For Zr2HfCo6Si6 (C2/m), the biaxial strain in the (001) plane that gives a volume per atom of 12.95 Å³ within 0.03 Å³ is determined with PBEsol, using VASP 6.6.1. No settings other than -1.6, -0.8, 0, +0.8 and +1.6 % can be used for runs.

At 0 %, a value of 13.09 Å³ is obtained in the first run.

Because stretching a crystal usually gives it more volume, and the value so far is too high, the search was moved to -0.8 %. A value of 12.95 Å³ was found.

This lies within the tolerance of the target, and the search is stopped here.